Which of 16 crystals that contain silver has a formation energy of -1.14 eV/atom within 0.05 eV/atom? The formation energy is calculated with MACE-MPA-0 in MACE, one candidate at a time. From earlier calculations, the candidates have the following mean nearest-neighbour distances.

| candidate | structure | mean nearest-neighbour distance (Å) |
|---|---|---|
| Ag2GePbSe4 | I-4 | 2.56 |
| NaAgO | P4/mmm | 2.42 |
| TiCu2AgW | I4mm | 2.71 |
| NaLiAg8Cl10 | P-1 | 2.74 |
| LaAgTeS | P2_1/c | 2.69 |
| TiAl8Ag3 | C222 | 2.72 |
| Ta2CuAgS4 | P3m1 | 2.40 |
| Ag5Sn | R32 | 2.98 |
| ZnAg2SnO4 | C2/m | 2.11 |
| Al2CuAgO4 | P-6m2 | 1.94 |
| ScAgPBr | R3m | 2.62 |
| Ag2O | Pn-3m | 2.09 |
| GdAl3Ag | I4mm | 2.66 |
| In2Ag4SnSb | Pmm2 | 2.95 |
| GdAgS2 | R3m | 2.58 |
| CoAg5Pd3Sn3 | P3m1 | 2.77 |

The choice uses the trend found earlier for crystals that contain silver: a larger mean nearest-neighbour distance mostly comes with a higher formation energy.

Ag2GePbSe4 comes first and gives -0.26 eV/atom.

The value exceeds the target, so ZnAg2SnO4, with a smaller mean nearest-neighbour distance of 2.11 Å, comes next and gives -1.16 eV/atom.

The search therefore ends here, with this crystal as the one sought.